Search over shear strain between [100] and [001] for a target exciton binding energy in BaTiO3 (Amm2)

Using HSE06+BSE in VASP, the shear strain between [100] and [001] is varied until the exciton binding energy of BaTiO3 (Amm2) lies within 0.005 eV of 0.428 eV. Before these calculations, all structures were relaxed with r2SCAN. Only the settings 0, +1.12, +2.25 and +3.38 % were available for the runs.

At +1.12 %, the first run yields 0.502 eV. This is too high, and one run does not show which way to go, so a second run is made at +2.25 %. It gives 0.526 eV.

Reversing direction, the next run is made at 0 % and gives 0.427 eV. With this value inside the tolerance, the search stops after three runs. Interpolation between the runs puts the setting for exactly 0.428 eV at about +0.01 %.

The table that follows gives every run in the sequence in which it was carried out.

\begin{tabular}{lr}
\hline
strain (\%) & binding energy of the lowest direct exciton (eV) \\
\hline
1.12 & 0.502 \\
2.25 & 0.526 \\
0 & 0.427 \\
\hline
\end{tabular}